**Setting the lattice parameter a of Mg2Cd2TeS3 (Pmmm) by adjusting the pressure**

Question: for which pressure is the lattice parameter a of Mg2Cd2TeS3 (Pmmm) equal to 3.9209 Å, within 0.0050 Å? I settle it with calculations at the CHGNet 0.3.0 level in the chgnet package. Runs are only possible at 0, 2, 4 and 8 GPa.

At 0 GPa I obtain 3.9456 Å. So far the value is too high. From physics, pressure usually shortens the lattice parameters. I therefore continue with 4 GPa, and the result is 3.8967 Å.

A straight line through the last two runs reaches the target at about 2.0 GPa. The nearest available setting is 2 GPa, which gives 3.9180 Å. This is within the tolerance, so the search ends here after three runs.